Setting the band gap of InP (zinc blende) by varying the share of In replaced by Ga

The aim is a band gap of 0.75 eV for InP (zinc blende), within 0.04 eV. The share of In replaced by Ga required is searched for with PBEsol in VASP. No settings other than 0, 25, 50, 75 and 100 % were considered in the runs.

At 75 %, the first run yields 1.17 eV. As the result is too high and its dependence on the setting is not yet known, 50 % is tried as a second point. It yields 0.91 eV. The target is estimated at about 35 % by a straight line through the last two points. A run at 25 %, the nearest available setting, gives 0.77 eV. This result lies within the tolerance, so no further runs are made.